Search among films with (11-20) faces for a given electron affinity

Target: an electron affinity of 3.910 eV, within 0.070 eV, among 9 films with (11-20) faces. Each candidate is calculated separately with MS2 in GPAW. Lattice parameters and atomic positions come from an earlier relaxation with PBEsol.

For each candidate, the band gap from earlier calculations is as follows.

| candidate | crystal structure | film | band gap (eV) |
|---|---|---|---|
| GaP(11-20) | wurtzite | 7.7 Å | 2.012 |
| GaAlAs2(11-20) | R3m | 12.1 Å | 1.149 |
| Al2GaP3(11-20) | P3m1 | 7.7 Å | 1.646 |
| Si3Ge(11-20) | R3m | 3.9 Å, H-capped | 2.627 |
| AlGaInAs3(11-20) | P3m1 | 8.2 Å | 1.257 |
| Li2BrF(11-20) | – | 8 Å, F at the surface | 5.459 |
| Ga2PN(11-20) | R3m | 5.3 Å | 0.946 |
| Si2GeC(11-20) | P3m1 | 3.4 Å | 0.150 |
| SiGe(11-20) | R-3m | 7.9 Å, H-capped | 1.578 |

For films with (11-20) faces, earlier results indicate that the electron affinity is mostly smaller when the band gap is larger. This is used to select candidates.

The search begins with Si3Ge(11-20), for which the calculated electron affinity is 2.748 eV. The result is too low. Ga2PN(11-20), with a smaller band gap of 0.946 eV, follows and gives 4.430 eV. The straight line through the two latest results reaches the target near a band gap of 1.466 eV. The nearest candidate left is SiGe(11-20), at 1.578 eV, which gives 3.309 eV. Linear estimate from the last two points: target at a band gap of about 1.239 eV. Closest remaining candidate: AlGaInAs3(11-20), at 1.257 eV. Result: 4.039 eV. The closest result was that of AlGaInAs3(11-20), 4.039 eV. By the computed values and the search rule, the wanted band gap lies between 1.257 eV and 1.578 eV. The list of untried candidates contains none in this range, and the search ends here without a match.